Finding the biaxial strain in the (100) plane that gives Sr2HfO4 (I4/mmm) a chosen band gap

The task is to find the biaxial strain in the (100) plane at which the band gap of Sr2HfO4 (I4/mmm) reaches 5.43 eV, within 0.01 eV. We answer this with HSE06@PBE calculations in GPAW. Before these calculations, the structures had been relaxed with PBE. The available settings are -1.6, -0.8, 0, +0.8 and +1.6 %. Calculations at any other setting cannot be requested.

The first run, at +0.8 %, gives 5.28 eV. That falls short of the target. To learn which way to move, we run a second calculation at -0.8 % and obtain 5.43 eV. Since this is close enough to 5.43 eV, within the tolerance, no further runs are needed. The search took two runs in total.